# Searching crystals of space group P-6m2 that contain palladium for a given degree of spin polarisation near the Fermi level

We look among 8 crystals of space group P-6m2 that contain palladium for one whose degree of spin polarisation near the Fermi level equals 22 % to within 2 %. Each candidate in turn receives a PBE calculation in Quantum ESPRESSO.

The starting point is the mean nearest-neighbour distance of each candidate, which earlier calculations supply as follows.

```
candidate   mean nearest-neighbour distance (Å)
CoNi2Pd                                  2.4893
Co2PdRuGe2                               2.4896
Mn2CoPd                                  2.5596
Ni5Pd                                    2.4879
Co2NiPd                                  2.5046
Co3Pd                                    2.4964
Fe2CoPd                                  2.5340
PdRu4Si                                  2.5275
```

The choice of the next candidate follows a trend seen in earlier results for crystals of space group P-6m2 that contain palladium: a larger mean nearest-neighbour distance mostly comes with a lower degree of spin polarisation near the Fermi level. The first candidate is Fe2CoPd, and its degree of spin polarisation near the Fermi level comes out as 75 %. This result is too high, so we turn to a crystal with a larger mean nearest-neighbour distance: Mn2CoPd, whose mean nearest-neighbour distance is 2.5596 Å. It gives 21 %. The result meets the target of 22 %, so this crystal is the one sought.